Here the question is which of 9 crystals that contain carbon reaches a density of 5.450 g/cm³, give or take 0.100 g/cm³. The density is computed for one candidate at a time, with MACE-MPA-0 in MACE. Each candidate is listed with its mean atomic mass, which is known beforehand.

| candidate | structure | mean atomic mass (u) |
|---|---|---|
| Ge4SnC5 | I-4m2 | 46.93 |
| EuZn2SeC | P3m1 | 74.74 |
| HfTiCN | Pm | 63.09 |
| Ti3GeC2 | P6_3/mmc | 40.04 |
| TaNb3C4 | Cmmm | 63.46 |
| MgAlNi6C2 | P4/mmm | 42.75 |
| Ta2C | P-31m | 124.64 |
| Zr3TaC4 | Pm-3m | 62.83 |
| TiWC2 | P-4m2 | 63.93 |

For crystals that contain carbon, earlier results suggest that the density is mostly higher where the mean atomic mass is higher. We use this as a guide. First, Zr3TaC4 is calculated, with a result of 8.285 g/cm³. The result lies above the target, so we pick Ti3GeC2, whose mean atomic mass of 40.04 u is lower. Its result is 5.387 g/cm³. The result is within the tolerance, so this is the crystal we were looking for.